Finding the strain along [100] under uniaxial stress that gives Mg2SiGeN4 (Pc) a chosen mean nearest-neighbour distance

The aim is to find the strain along [100] under uniaxial stress at which Mg2SiGeN4 (Pc) has a mean nearest-neighbour distance of 1.8618 Å, within 0.0006 Å. Each run is a PET-OMAD-S calculation in UPET. The available settings are -2, -1, 0, +1 and +2 %, and no others can be run.

At 0 %, the first value is 1.8591 Å. The current result is too low, and stretching a crystal usually moves its atoms apart. The search therefore continues with +2 %, which gives 1.8650 Å. Drawing a straight line through the last two results puts the target near +0.9 %. The next run is at +1 %, the nearest setting available, and gives 1.8619 Å. That meets the target within the tolerance, so the search finishes with three runs.